At which biaxial strain in the (001) plane does the volume per atom of MnCo7 (P4/mmm) reach 10.63 Å³, within 0.02 Å³? Calculations with PBEsol in GPAW 26.7.0 answer this. Runs are possible only at -2.4, -1.2, 0, +1.2 and +2.4 %.

The search begins at 0 %, with a result of 10.41 Å³. It is known that stretching a crystal usually gives it more volume. With the current value too low, that points to +2.4 %, and the run there gives 10.63 Å³. The target of 10.63 Å³ is met within the tolerance, and the search is complete after two runs.